Task: find the biaxial strain in the (001) plane at which the density of SiGe2Sn (I-42d) reaches 4.70 g/cm³, within 0.01 g/cm³. We answer this with GFN1-xTB calculations in tblite. Only the settings -3, -1.5, 0, +1.5 and +3 % can be used for the runs.

At 0 %, the first run gives 4.81 g/cm³. The current value is too high. Because stretching a crystal usually lowers its density, the next setting is +3 %. This run gives 4.70 g/cm³. We are close enough to 4.70 g/cm³ now, so we stop. In total we made two runs.